# Finding the strain along [001] under uniaxial stress at which RuO2 (rutile) reaches a target transverse strain

To find the strain along [001] under uniaxial stress that gives RuO2 (rutile) a transverse strain of 0.378 % (within 0.040 %), I ran a series of PW91 calculations in VASP. Only the following settings can be run: -1, -0.5, +0.5 and +1 %.

I started at +1 %, which gives -0.348 %. The value so far is too low. Since a crystal that is stretched in one direction usually shrinks across it, the next setting to try is +0.5 %, which gives -0.176 %. A straight line through the last two runs reaches the target at about -1.11 %. The nearest available setting is -1 %, which gives 0.363 %. That falls within the tolerance around the target, which ends the search.